Search over thickness of a film with (11-20) faces for a chosen surface energy of NbP (WC type)

r2SCAN calculations in VASP are used to find the thickness of a film with (11-20) faces at which NbP (WC type) has a surface energy of 2.37 J/m², to within 0.01 J/m². The available settings are 4.9, 6.6, 8.2 and 9.9 Å, and no runs can be made at other values.

The first run, at 8.2 Å, gives 2.46 J/m². Too high. One run does not show which way to go, so a second run is made at 9.9 Å: 2.47 J/m². The last step moved away from the target, so 4.9 Å, on the other side, is next. It gives 2.36 J/m². This meets the target within the tolerance, and no further runs are needed.